Using the unnamed code and PBE, we look for the biaxial strain in the plane normal to [110] at which the calculated volume per atom of CsBr (CsCl type) equals 41.15 Å³, allowing a deviation of 0.08 Å³. The calculations in this exercise can only be run at the following settings: -2.12, -1.75, 0 and +1.34 %.

As a starting point we take 0 %, and the result is 42.27 Å³. Our current result is too high, and we know that stretching a crystal usually gives it more volume. This tells us which side of the range to search, and the next run, with -1.75 %, gives 41.38 Å³. A linear estimate from the last two runs puts the target at roughly -2.20 %. The nearest setting available is -2.12 %, which gives 41.19 Å³. That is close enough to the target of 41.15 Å³, and the search stops after three runs.